Using VASP and PBEsol, we search for the pressure at which SiGeO4 (Cmmm) reaches a minimum optical phonon frequency of 179.4 cm⁻¹ within 0.4 cm⁻¹. Calculations are available only at the following settings: 0, 1.5, 3 and 6 GPa.

At 0 GPa, the first result is 181.5 cm⁻¹. Our first choice was an extreme setting, and it produced a value that is too high. Only one side of the range is left to search. Running 1.5 GPa gives 179.3 cm⁻¹.

Since this result is within the tolerance of the target, no further run is needed. Between the runs, an interpolation puts exactly 179.4 cm⁻¹ at roughly 1.43 GPa.